Goal: find a crystal among 11 crystals of space group P3m1 that contain nitrogen with a band gap of 4.249 eV ± 0.100 eV. Each candidate gets its own G0W0@PBEsol run in VASP. Structures: relaxed earlier with PBEsol, then used as they were. Each candidate's mean atomic mass is already available. The list:

| candidate | mean atomic mass (u) |
|---|---|
| Sc2InN3 | 41 |
| YScGaN3 | 41 |
| Al2BN3 | 18 |
| ScAlN2 | 25 |
| Sc2AlGaN4 | 30 |
| Al2GaInN4 | 37 |
| ScAl2InN4 | 34 |
| AlIn3N4 | 53 |
| YGaN2 | 47 |
| ScAlGaN3 | 31 |
| MgGeN2 | 31 |

Among crystals of space group P3m1 that contain nitrogen, a higher mean atomic mass has mostly gone with a smaller band gap in earlier results, so the search uses that as a guide.

Sc2InN3 goes first and comes out at 2.420 eV. That's too low, so next is a crystal with a lower mean atomic mass: ScAlN2, at 25 u. It gives 4.281 eV. That matches the target of 4.249 eV, and the search is done after two runs.